We search 12 point defects in crystals that contain aluminium for a maximum gap near the Fermi level of 0.80 eV, allowing 0.10 eV. The maximum gap near the Fermi level of each candidate is computed separately with r2SCAN in the unnamed plane-wave code.

The table lists the distance to the site's neighbours for each candidate, taken from earlier calculations.

| candidate | crystal structure | defect | mean distance to neighbours (Å) |
|---|---|---|---|
| Al5As2P3 | I-4m2 | Zn-doped, cell of 50 atoms | 2.435 |
| GaAlP2 | P3m1 | Sn-doped, cell of 36 atoms | 2.535 |
| Al2InSb3 | Cm | Sn-doped, cell of 24 atoms | 2.890 |
| Al2Os | I4/mmm | Si-doped, −1.6% biaxial strain in the (001) plane, cell of 48 atoms | 2.781 |
| Al2Ga2GeO8 | C2/m | N-doped, cell of 26 atoms | 1.924 |
| AlGaInAsP2 | Cm | Ge-doped, cell of 36 atoms | 2.458 |
| ScAlN2 | P-3m1 | Hf-doped, cell of 48 atoms | 2.178 |
| AlGaO3 | R-3 | Hg-doped, cell of 40 atoms | 2.225 |
| AlGaIn2Sb4 | Cm | Hg-doped, cell of 32 atoms | 2.788 |
| AlAgHg2S4 | I-42m | In-doped, cell of 32 atoms | 2.513 |
| LiAlO2 | P4_12_12 | Sn-doped, cell of 32 atoms | 2.059 |
| AlAgSnTe4 | I-4 | Zn-doped, cell of 35 atoms | 2.657 |

For point defects in crystals that contain aluminium, earlier results link a larger distance to the site's neighbours to a smaller maximum gap near the Fermi level in most cases. Candidates are picked with this in mind.

First, Sn-doped LiAlO2: the result is 3.22 eV.

The result exceeds the target. We move to a larger distance to the site's neighbours and take Si-doped Al2Os (2.781 Å), which yields 0.51 eV.

A straight line through the last two results puts the target at a distance to the site's neighbours of about 2.704 Å. Of the remaining candidates, Zn-doped AlAgSnTe4 comes nearest (2.657 Å), and it gives 0.84 eV.

That meets the target of 0.80 eV within the tolerance. The search ends here, after three runs.